# Target density of CaIrO3 (Cmcm) and the corresponding share of O replaced by S

This memo sets out a search for the share of O replaced by S giving CaIrO3 (Cmcm) a density of 7.47 g/cm³ within 0.10 g/cm³, using PBE calculations in VASP 6.6.1. For this study, calculations are possible at 0, 16.7, 66.7, 83.3 and 100 % and at no other setting.

At 0 % the result is 7.97 g/cm³.

Because the first setting was at the edge of the range and its value was too high, the remaining settings all lie in one direction. 16.7 % follows and returns 7.47 g/cm³. This is within tolerance of the target, so the search ends after two runs.